Which of 12 crystals that contain nickel has a density of 6.44 g/cm³, within 0.30 g/cm³? The density is calculated with r2SCAN-L in VASP 6.6.1, one candidate at a time. Before starting, the mean atomic mass of each crystal is available, as follows.

| candidate | mean atomic mass (u) |
|---|---|
| SrCaNi8Sn4 (I422) | 76.58 |
| Al4Ni3Cu (Cmmm) | 43.44 |
| Al4Ni3Ag (Cmmm) | 48.98 |
| Al3Ni2Rh (P4/mmm) | 50.21 |
| Ni2Pt2SiGe (P4mm) | 101.38 |
| NiPtSi2 (Pmc2_1) | 77.49 |
| AlNi (CsCl type) | 42.84 |
| Al3NiCuIr (P4mm) | 65.90 |
| Ni3Sn (Fm-3m) | 73.70 |
| NiPt (P4/mmm) | 126.89 |
| NiCu3 (I4/mmm) | 62.33 |
| CoNiO2 (R-3m) | 37.41 |

In earlier results for crystals that contain nickel, a higher density was mostly found together with a higher mean atomic mass. This steers the choice.

For Al3NiCuIr, taken first, the calculated density is 8.56 g/cm³. Since the last result is too high, tried Al4Ni3Ag (a lower mean atomic mass, 48.98 u) and got 6.31 g/cm³. This is the crystal sought (target 6.44 g/cm³). Search stopped after two runs.